### Finding a crystal with a chosen density among crystals that contain nitrogen

We search 13 crystals that contain nitrogen for a density of 6.5 g/cm³. The tolerance is 0.2 g/cm³. Candidates are calculated one at a time with MACE-MPA-0 in MACE. We already know the mean atomic mass of every candidate. It is listed below:

```
candidate	structure	mean atomic mass (u)
Ca2IN	R-3m	55.27
Nb2W2C3N	Fmm2	75.44
Zr2NbCN2	Pm	52.56
Hf3Ge3N8	R-3m	61.82
HfTi3N4	P4/mmm	47.26
ScAlGa3InN6	Cm	40.00
NaNbN2	R-3m	35.98
GaIn4As2N3	R3m	72.09
YAl2N3	Cmcm	30.82
TaNb3N4	Fmm2	64.46
Zr2HfCrN4	P4mm	58.62
Ga4InBN6	P3m1	40.71
Pb3SbN	Pm-3m	151.47
```

The trend holds within crystals that contain nitrogen. Earlier results link a higher mean atomic mass to a higher density in most cases. So the mean atomic mass guides the choice.

1. First candidate: HfTi3N4, with a density of 7.7 g/cm³.
2. The last result is too high. So the next candidate has a lower mean atomic mass: NaNbN2, at 35.98 u. It gives 4.8 g/cm³.
3. The linear estimate from the last two results is a mean atomic mass of about 42.59 u. Among the remaining candidates, Ga4InBN6 is nearest, with 40.71 u. The result is 6.0 g/cm³.

The search ends here without a match. From the results so far and the rule that guided the search, the wanted crystal should have a mean atomic mass between 40.71 u and 47.26 u. None of the untried candidates has a mean atomic mass in that range. The closest result was that of Ga4InBN6, at 6.0 g/cm³.